At which thickness of a hydrogen-capped film with (10-11) faces does the surface energy relative to the bulk and H2 of SiSn (R-3m) reach 0.33 J/m², within 0.01 J/m²? We answer this with PBEsol calculations in VASP 6.6.1. Runs can be performed at 3.6, 7.1, 10.7 and 14.3 Å, but not at any intermediate setting.

The first calculation, at 3.6 Å, yields 0.42 J/m².

Starting from an extreme setting, the first result came out too high. This leaves the settings on one side only, and the next run, with 7.1 Å, yields 0.33 J/m².

This lies within the tolerance, which completes the search.